## Picking a crystal by its formation energy among crystals that contain indium

Which of these 12 crystals that contain indium has a formation energy of -3.0672 eV/atom, within 0.0900 eV/atom? We calculate the formation energy one candidate at a time with r2SCAN in VASP 6.6.1.

Here is the mean nearest-neighbour distance of each candidate, as found in earlier calculations.

| candidate | mean nearest-neighbour distance (Å) |
|---|---|
| Sc3Ga2InN6 (C2) | 2.18 |
| AlIn3O6 (R-3) | 2.03 |
| Al3Ga6InSb2P12 (C2) | 2.38 |
| InAg4Bi (P-6m2) | 2.84 |
| Al3In2Sb5 (Imm2) | 2.70 |
| InNi3Bi (P-6m2) | 2.52 |
| Al3Ga2InAs6 (P31m) | 2.47 |
| SrAl2InAs (P3m1) | 2.79 |
| AlGa2In3Sb6 (P1) | 2.70 |
| Al2Ga3InAs6 (Cm) | 2.46 |
| YTaNbInO8 (P2) | 1.96 |
| Y2Sc3In3N8 (Pm) | 2.30 |

We can use what is known for crystals that contain indium. In earlier results, those with a larger mean nearest-neighbour distance mostly had a higher formation energy, so that is how we pick.

For Sc3Ga2InN6, the first candidate, the formation energy is -1.1027 eV/atom.

Above the target, so a smaller mean nearest-neighbour distance is next: YTaNbInO8 with 1.96 Å. Result: -3.0649 eV/atom.

This is the crystal we were after, found after two runs.